Among 13 films with (0001) faces, one is sought whose surface energy equals 3.5 J/m² to within 0.1 J/m². Calculations with PET-OMAD-S in UPET 0.3.1 are made for a single candidate at a time. The mean nearest-neighbour distance of each candidate is known from earlier calculations and is listed below.

<table>
<tr><th>candidate</th><th>crystal structure</th><th>film</th><th>mean nearest-neighbour distance (Å)</th></tr>
<tr><td>Li3Ag(0001)</td><td>P6_3/mmc</td><td>11.6 Å</td><td>2.740</td></tr>
<tr><td>NbGe2(0001)</td><td>P6_222</td><td>11.4 Å</td><td>2.626</td></tr>
<tr><td>MoSi2(0001)</td><td>P6_222</td><td>8.8 Å</td><td>2.502</td></tr>
<tr><td>La2O3(0001)</td><td>P-3m1</td><td>12.1 Å</td><td>2.457</td></tr>
<tr><td>Sb(0001)</td><td>R-3m</td><td>11.1 Å</td><td>2.911</td></tr>
<tr><td>Pb(0001)</td><td>hcp</td><td>8.8 Å</td><td>3.443</td></tr>
<tr><td>TaW3(0001)</td><td>R-3m</td><td>3.7 Å</td><td>2.514</td></tr>
<tr><td>B(0001)</td><td>R-3m</td><td>4.2 Å</td><td>1.713</td></tr>
<tr><td>NaMo3Se3(0001)</td><td>P6_3/m</td><td>6.8 Å</td><td>2.619</td></tr>
<tr><td>Ge(0001)</td><td>P6_3/mmc</td><td>5.0 Å</td><td>2.817</td></tr>
<tr><td>TaGe2(0001)</td><td>P6_222</td><td>9.0 Å</td><td>2.630</td></tr>
<tr><td>SrIn3(0001)</td><td>P6_3/mmc</td><td>10.0 Å</td><td>3.198</td></tr>
<tr><td>Zn3Cu(0001)</td><td>P6_3/mmc</td><td>8.6 Å</td><td>2.605</td></tr>
</table>

Among films with (0001) faces, a larger mean nearest-neighbour distance has mostly gone with a lower surface energy in earlier results. This trend is used to choose which candidate to try.

First to be calculated is Pb(0001), with a surface energy of 0.3 J/m². With the value below the target, a candidate with a smaller mean nearest-neighbour distance is needed, and MoSi2(0001) (2.502 Å) gives 1.9 J/m². Since the result is below the target, B(0001) is chosen next for its smaller mean nearest-neighbour distance of 1.713 Å. Its result is 3.4 J/m². This is the crystal that was sought, and the search ends here.